### Tuning the density of GaAs (zinc blende) by pressure

For GaAs (zinc blende), the question is which pressure gives a density of 5.27 g/cm³ within 0.01 g/cm³. Each run is a PET-OMat-S+D3(BJ) calculation in UPET. Calculations are available only at 0, 0.5, 1, 1.5 and 2 GPa.

A first calculation at 2 GPa yields 5.38 g/cm³. The value so far is too high. Since pressure raises the density, the next run uses 1.5 GPa, which gives 5.34 g/cm³. By linear estimate from the last two runs, the target lies near 0.62 GPa. The run at 0.5 GPa, the closest setting available, gives 5.27 g/cm³. The result lies within the tolerance, and the search stops here.

The runs described above appear in the following table in order of execution.

| pressure (GPa) | density (g/cm³) |
|---|---|
| 2 | 5.38 |
| 1.5 | 5.34 |
| 0.5 | 5.27 |